## Finding the strain along [001] under uniaxial stress that gives VCrS4 (Cmmm) the wanted mean nearest-neighbour distance

Here the target is a mean nearest-neighbour distance of 2.2815 Å for VCrS4 (Cmmm), within 0.0010 Å, and the quantity we vary is the strain along [001] under uniaxial stress. Calculations are done with PBEsol in GPAW. Keep in mind that calculations are available only at 0, +1, +2 and +3 %, so the answer has to be one of these settings.

At +2 %, the first calculation yields 2.2834 Å. So far the result is too high. Recall that stretching a crystal usually moves its atoms apart. Following that, we try +1 % next and obtain 2.2780 Å. There is no setting that works. The target of 2.2815 Å falls between the results of the neighbouring settings +1 % and +2 %, and neither result is close enough. We take +2 %, the closer of the two, which gives 2.2834 Å. Connecting the two results with a straight line, the target is reached at about +1.6 %.